The question is which share of P replaced by As brings the bulk modulus of LiZnP (half-Heusler) to 58 GPa, within 1 GPa. Runs with PET-OMAD-S in UPET are used to find it. Each calculation must use one of the settings 0, 25, 50, 75 and 100 %. Settings outside this list are not available.

The initial setting is 25 %. It gives 65 GPa. The value exceeds the target. A second setting, 0 %, is tried to see how the result responds. It gives 68 GPa.

Drawing a straight line through the last two points places the target near 83 %. At 75 %, the nearest setting, the result is 61 GPa. The result moved toward the target without reaching it. A run further along, at 100 %, gives 58 GPa. The run at 100 % gives 58 GPa, which meets the target. In total, four runs were needed.